# Finding the biaxial strain in the (001) plane at which Al3AsN2 (I-4m2) reaches a target in-plane stress

We sought the biaxial strain in the (001) plane at which the in-plane stress of Al3AsN2 (I-4m2) reaches -0.65 GPa, within 0.08 GPa, using TM calculations in VASP 6.6.1. Only the settings -1.5, -0.75, +0.75 and +1.5 % are accessible in the present set of runs.

The first run, at +1.5 %, gives 1.46 GPa.
At this stage the result was too high. It is known that more stretching needs more tensile stress, so +0.75 % was chosen next, giving 0.63 GPa.
The linear estimate from the last two runs is about -0.41 %. Choosing the nearest setting, -0.75 %, gives -0.49 GPa.
That step was correct in direction but too short. At -1.5 %, further on, the result is -0.69 GPa.
This lies within the tolerance, and the search for -0.65 GPa ended after four runs.
Between the runs, interpolation places -0.65 GPa at about -1.350 %.

A full record of the runs, kept in the order of execution, is given in the table below.

| strain (%) | in-plane stress (GPa) |
|---|---|
| 1.5 | 1.46 |
| 0.75 | 0.63 |
| -0.75 | -0.49 |
| -1.5 | -0.69 |